Which of 9 crystals of three elements has a density of 3.86 g/cm³, within 0.40 g/cm³? The density is calculated for one candidate at a time, with PBE in VASP 6.6.1.

The table lists the mean atomic mass of all candidates, known beforehand.

```
candidate          mean atomic mass (u)
TaAu2Mo2 (I4/mmm)                153.36
BeRuF6 (Fm-3m)                    28.01
BaSr2S3 (P-4m2)                   68.12
Mg2BeS3 (P6mm)                    25.63
Al3Si2F (P3m1)                    26.02
Be3TeSe2 (R-3m)                   52.10
Lu3Hf2F (P4/mmm)                 150.15
Zn3CdTe4 (Pm)                    102.37
Hf3TiN4 (Pm-3m)                   79.92
```

Known trend for crystals of three elements: mean atomic mass and density mostly rise together. The choice of candidates follows this.

1. The first candidate is Lu3Hf2F. Its density comes out as 10.85 g/cm³.
2. The result is above the target. BaSr2S3 has a lower mean atomic mass (68.12 u) and is tried next. It gives 3.62 g/cm³.

This is the crystal that was looked for. The search ends here.